Among 9 point defects in crystals that contain tantalum, the goal is a defect formation energy of 6.20 eV, within 0.20 eV. Candidates are calculated individually with PBE using Quantum ESPRESSO.

From earlier calculations, the maximum shift of a host atom of each candidate is already known:

```json
[
  {"candidate": "TaC", "crystal structure": "P6_3/mmc", "defect": "Ta interstitial, cell of 33 atoms", "max. shift of a host atom (Å)": 0.18},
  {"candidate": "TiTaGaO6", "crystal structure": "P4_2nm", "defect": "Ga-on-Ti antisite, cell of 36 atoms", "max. shift of a host atom (Å)": 0.06},
  {"candidate": "Ta2NbN3", "crystal structure": "P-6", "defect": "Ta-on-Nb antisite, cell of 36 atoms", "max. shift of a host atom (Å)": 0.01},
  {"candidate": "TaCu", "crystal structure": "R-3m", "defect": "Cu-on-Ta antisite, cell of 32 atoms", "max. shift of a host atom (Å)": 0.06},
  {"candidate": "Ta3NbC4", "crystal structure": "Cmmm", "defect": "Ta vacancy (site 1 of 2), cell of 31 atoms", "max. shift of a host atom (Å)": 0.09},
  {"candidate": "LiTaO3", "crystal structure": "R3c", "defect": "Ta vacancy, cell of 39 atoms", "max. shift of a host atom (Å)": 0.86},
  {"candidate": "TaNb2N3", "crystal structure": "P-6m2", "defect": "Ta vacancy, cell of 23 atoms", "max. shift of a host atom (Å)": 0.11},
  {"candidate": "TiTa3C4", "crystal structure": "Pm-3m", "defect": "Ti vacancy, cell of 31 atoms", "max. shift of a host atom (Å)": 0.06},
  {"candidate": "TaNO", "crystal structure": "P2_1/c", "defect": "N vacancy, cell of 23 atoms", "max. shift of a host atom (Å)": 0.10}
]
```

In point defects in crystals that contain tantalum, the maximum shift of a host atom and defect formation energy have tended to move together in earlier results: a larger maximum shift of a host atom mostly means a higher defect formation energy. That guides the search.

The first candidate, the Ta vacancy in LiTaO3, gives 17.70 eV.

This is too high. Going to a smaller maximum shift of a host atom leads to the Ta interstitial in TaC, at 0.18 Å, which gives 6.19 eV.

This crystal matches the target within tolerance, which ends the search.